Searching among crystals that contain indium for a chosen longitudinal speed of sound

We search 12 crystals that contain indium for one with a longitudinal speed of sound of 5.5 km/s, give or take 0.2 km/s, running PET-OMat-S in UPET 0.3.1 for one candidate at a time.

For each candidate, the mean nearest-neighbour distance is already known from earlier calculations. The table collects these values.

\begin{tabular}{lrr}
\hline
candidate & structure & mean nearest-neighbour distance (Å) \\
\hline
AlIn2As3 & P3m1 & 2.5747 \\
ZrInFeCo & F-43m & 2.7122 \\
Al2GaInSb4 & Cm & 2.7114 \\
YInN2 & Pm & 2.3689 \\
In2Rh & P4/mmm & 2.7710 \\
AlIn2Sb2As & P3m1 & 2.6726 \\
Sc3Al3In2N8 & Pm & 1.9902 \\
In2AuSb3 & Imm2 & 2.7531 \\
CuInS2 & I-42d & 2.3731 \\
Y2Sc2InN5 & Cm & 2.2910 \\
In4Au3Sn2 & P3m1 & 2.8968 \\
Al4In2As3P3 & P3m1 & 2.4703 \\
\hline
\end{tabular}

The choice follows a trend from earlier results: in crystals that contain indium, the mean nearest-neighbour distance and longitudinal speed of sound mostly move in opposite directions, so a larger mean nearest-neighbour distance points to a lower longitudinal speed of sound.

First candidate: In2Rh. Its longitudinal speed of sound comes out at 3.9 km/s. We need a higher value and turn to Al4In2As3P3, with a smaller mean nearest-neighbour distance of 2.4703 Å. It returns 5.4 km/s. This crystal fits 5.5 km/s, so the search closes after two runs.